Matching a target transverse speed of sound within crystals of space group Cm

Using rigid-ion Morse in LAMMPS, I calculate the transverse speed of sound of one candidate at a time, looking among 13 crystals of space group Cm for a value of 4.36 km/s within 0.07 km/s. Below, I list the known mean atomic mass of every candidate.

```
candidate   mean atomic mass (u)
MgZnSi2O6                     24
Mg2TiSiO6                     22
MgGeO3                        29
ZnCoO2                        39
MgZn6O7                       38
Mg2SiGeO6                     25
ZrSi2SnO8                     33
Mg2GeSnO6                     34
MgZnSn2O6                     42
Ba2Sr2CaO5                    57
Li4SiGeO6                     19
MgZnSiO4                      26
ZnNiO2                        39
```

For crystals of space group Cm, earlier results show mean atomic mass and transverse speed of sound mostly moving in opposite directions: a higher mean atomic mass usually means a lower transverse speed of sound. I pick candidates accordingly.

First, ZnNiO2: 2.55 km/s. The result is below the target. Next is Mg2TiSiO6, whose mean atomic mass is lower at 22 u. It gives 4.36 km/s. The result is close enough to 4.36 km/s. I take this crystal as the answer.